# Finding the biaxial strain in the (11-20) plane that gives Zr2SN2 (P-3m1) a chosen volume per atom

For Zr2SN2 (P-3m1), we look for the biaxial strain in the (11-20) plane at which the volume per atom comes to 14.38 Å³, within 0.04 Å³. Each run is a calculation with PET-OMat-S+D3(BJ) in UPET. Calculations are available only at the following settings: -2.4, -1.2, 0, +1.2 and +2.4 %.

A first run at +1.2 % yields 14.51 Å³. The value so far is too high. Since stretching a crystal usually gives it more volume, the next setting should lie on the side this indicates, so we try -1.2 %. It gives 14.09 Å³. From a straight line through the two most recent results, the target lies at about +0.5 %. So the next run is at 0 %, the nearest available setting. It gives 14.30 Å³. Neither 0 % nor +1.2 % reaches 14.38 Å³ within the tolerance, although the target lies between their results and no setting lies between them. We therefore report 0 %, with 14.30 Å³, as the closest. Linear interpolation suggests the target would be met at about +0.5 %.